My aim in this section is to find the pressure at which Mn3Al6NiCu2 (P2/m) attains a maximum atomic spin moment of 2.08 μB, to within 0.01 μB. The calculations were done with PBE, using FLEUR. Calculations are available only at the following settings: 0, 1.5, 3, 4.5 and 6 GPa.

The run at 1.5 GPa, with which I began, gives 2.14 μB. The result exceeds the target. To learn which way to proceed, I ran a second calculation at 3 GPa, with the result 2.11 μB. On a linear estimate from the last two runs, the target lies at about 4.5 GPa. The next run was therefore at 4.5 GPa, which is as close as the settings allow, and it gives 2.08 μB. This meets the target of 2.08 μB within the tolerance, which concludes the search.

Every run mentioned above is listed in the next table, in the sequence in which I carried them out.

| pressure (GPa) | max. spin moment of an atom (μB) |
|---|---|
| 1.5 | 2.14 |
| 3 | 2.11 |
| 4.5 | 2.08 |